Setting the band gap of AlP (wurtzite) by pressure

Calculations with PBEsol in VASP 6.6.1 were run to find the pressure that brings the band gap of AlP (wurtzite) to 1.813 eV, within 0.004 eV. Runs are restricted to 0, 2, 4 and 8 GPa, and no intermediate settings can be computed.

A first run at 0 GPa results in 1.825 eV. A value that is too high, from a first run at an extreme setting, leaves settings on one side only. Next in line was 4 GPa, which gave 1.781 eV. The last two runs, joined by a straight line, point to about 1.1 GPa. Taking the nearest setting, 2 GPa, gives 1.803 eV. Neither 0 GPa nor 2 GPa comes within the tolerance, although their results enclose 1.813 eV and no setting lies between them. Of the two, 2 GPa is closer, with 1.803 eV. Interpolating linearly gives about 1.1 GPa as the point where 1.813 eV would be reached.